Runs with PET-MAD-S 1.6+D3(BJ) in UPET are made on 11 crystals that contain aluminium, one candidate at a time, to find one with an elastic constant C44 of 23.4 GPa to within 3.0 GPa. The formation energy of each candidate is known from earlier calculations:

| candidate | structure | formation energy (eV/atom) |
|---|---|---|
| AlGa4Sb5 | R3m | -0.22 |
| Al4GaAsP4 | R3m | -0.65 |
| Al5Sb2P3 | R3m | -0.44 |
| AlIn4As5 | R3m | -0.40 |
| AlGa2P3 | P3m1 | -0.59 |
| Al8Se7S | P3m1 | -0.84 |
| YAlInN3 | P3m1 | -1.05 |
| AlGa2As3 | P3m1 | -0.49 |
| AlGa4As5 | I-4 | -0.47 |
| Al3Sb2As | P3m1 | -0.31 |
| ScAl2InN4 | R3m | -1.24 |

Earlier results for crystals that contain aluminium show that those with a higher formation energy mostly have a lower elastic constant C44, which guides the choice here. The first candidate is AlGa2As3, and its elastic constant C44 comes out as 35.6 GPa. Above target, hence a candidate with a higher formation energy: AlIn4As5, with -0.40 eV/atom, giving 23.5 GPa. This is the crystal we were looking for, so the search stops here.